WSiC2 (Pmn2_1) with the biaxial strain in the (010) plane varied to match a required density

For WSiC2 (Pmn2_1), the question was which biaxial strain in the (010) plane would bring the density to 8.532 g/cm³, within 0.010 g/cm³. Runs with PBEsol in VASP were made to settle it. Calculations were limited to the settings 0, +0.75, +1.5 and +2.25 %.

A first run was made at +1.5 %. It gave 8.393 g/cm³.

At this stage the value was too low. It is known that stretching a crystal usually lowers its density. The search therefore continued with +0.75 %, and the result was 8.462 g/cm³.

From the last two runs, a linear estimate put the target at about -0.01 %. The nearest setting we could use was 0 %. It gave 8.532 g/cm³.

This was within the tolerance of the target, and the search ended after three runs.